The goal is a minimum direct gap of 3.6 eV, to within 0.1 eV, among 10 crystals that contain aluminium. Candidates are calculated one after another with LDA in GPAW. Table: volume per atom of each candidate, from earlier calculations.

| candidate | structure | volume per atom (Å³) |
|---|---|---|
| LuScAl2O6 | I-42m | 9.319 |
| LuAlO3 | R3c | 9.766 |
| AlCuSeS | R3m | 19.188 |
| AlIn3P4 | I-42m | 23.364 |
| Al2GaSb2P | P3m1 | 25.216 |
| SrAlGeH | P3m1 | 18.211 |
| Al3GaB2N6 | P3m1 | 9.054 |
| AlB3P4 | P-43m | 13.428 |
| TaAlSn2O6 | P4/mmm | 11.635 |
| Al2CdSe4 | I-4 | 24.317 |

Among crystals that contain aluminium, a larger volume per atom has mostly gone with a smaller minimum direct gap in earlier results, and the search uses this.

We start with AlB3P4 and obtain 0.9 eV.

Too low, so next comes a crystal with a smaller volume per atom: Al3GaB2N6, at 9.054 Å³. It gives 3.6 eV.

Al3GaB2N6 meets the target with 3.6 eV, after two runs.